This search examines 10 crystals that contain lead for an effective electron mass of 1.292 mₑ, with a tolerance of 0.030 mₑ. Each candidate is calculated individually with PBE, using SIESTA. The geometries were taken from an earlier relaxation with PBEsol. The band gap of each candidate is known from earlier calculations and is listed below.

```json
[
  {"candidate": "Sr3CaTi2Pb2O12", "structure": "P-4", "band gap (eV)": 1.703},
  {"candidate": "CaZr2PbO6", "structure": "Pmm2", "band gap (eV)": 3.339},
  {"candidate": "Ba3Nb2PbO9", "structure": "P-3m1", "band gap (eV)": 2.178},
  {"candidate": "Sr2ZrPbO6", "structure": "Fm-3m", "band gap (eV)": 2.569},
  {"candidate": "SrSiGePbO6", "structure": "Pmmm", "band gap (eV)": 0.297},
  {"candidate": "Cs2PbS3", "structure": "Cmcm", "band gap (eV)": 0.535},
  {"candidate": "BaSn2PbO6", "structure": "Amm2", "band gap (eV)": 0.846},
  {"candidate": "Pb6SeS5", "structure": "P-6m2", "band gap (eV)": 1.283},
  {"candidate": "BaHf2PbO6", "structure": "Amm2", "band gap (eV)": 3.682},
  {"candidate": "Sc2ZrPbO6", "structure": "R32", "band gap (eV)": 2.341}
]
```

Since earlier results for crystals that contain lead show a larger effective electron mass mostly where the band gap is larger, the candidates are chosen with this in view.

Starting with Cs2PbS3, one obtains an effective electron mass of 0.831 mₑ. As the result falls short of the target, the next candidate should have a larger band gap. Ba3Nb2PbO9, at 2.178 eV, is chosen and yields 1.297 mₑ. The search among the crystals is therefore complete, with this crystal meeting the target of 1.292 mₑ.